# Finding the biaxial strain in the (001) plane that gives Ca2VN3 (C2/c) a target volume per atom

At which biaxial strain in the (001) plane does the volume per atom of Ca2VN3 (C2/c) reach 14.07 Å³, within 0.03 Å³? We answer this with PET-OMAD-S calculations in UPET. We can only run the calculation at the following settings: 0, +0.75, +1.5 and +2.25 %.

At 0 %, the starting point, the result is 13.68 Å³. The value so far is too low. Since stretching a crystal usually gives it more volume, the next run uses +1.5 %, which gives 13.98 Å³. Fitting a straight line through the last two results gives about +1.95 %. The next run is at +2.25 %, as close as we can get, and it gives 14.13 Å³. Between +1.5 % and +2.25 % there is no further setting to try, and neither of them comes within the tolerance of the target, even though 14.07 Å³ lies between their results. The closer one is +2.25 %, giving 14.13 Å³. Drawing a straight line between the two results, the target is reached at about +1.95 %.